Sought: a crystal among 16 crystals that contain tin whose volume per atom is 15.753 Å³, within 0.700 Å³. The volume per atom is obtained with MACE-MPA-0 in MACE 0.3.16, for one candidate at a time.

The following table gives the known mean atomic mass of each candidate.

| candidate | structure | mean atomic mass (u) |
|---|---|---|
| Sr2TiSnO6 | P4/mmm | 44 |
| SrInSn | Pnma | 107 |
| Si5Sn2Pb | Cm | 73 |
| MgAu4Sn | F-43m | 155 |
| SnO2 | Pbca | 50 |
| CaSn2PbO6 | P4/mmm | 58 |
| MgFeSn2H6 | Amm2 | 32 |
| CoNi3Cu2Sn6 | P-3m1 | 90 |
| Li2LaSn | Heusler | 68 |
| Ba2SnPbO6 | Fm-3m | 70 |
| SnSiO4 | P-42_1m | 35 |
| CuAg2Sn | Pmn2_1 | 99 |
| HfSn2O6 | P-3m1 | 57 |
| In3AuSn4 | C2/m | 127 |
| SrAl2SnO6 | I-42m | 36 |
| Mg4SnPbP4 | I-42m | 55 |

The choice was guided by earlier results for crystals that contain tin, in which the volume per atom is mostly larger where the mean atomic mass is higher.

For the first candidate, CaSn2PbO6, a value of 13.665 Å³ is found. With the result too low, Ba2SnPbO6 is taken next, as its mean atomic mass of 70 u is higher. It gives 15.521 Å³. The target of 15.753 Å³ is matched within the tolerance by this crystal, and the search was closed after two runs.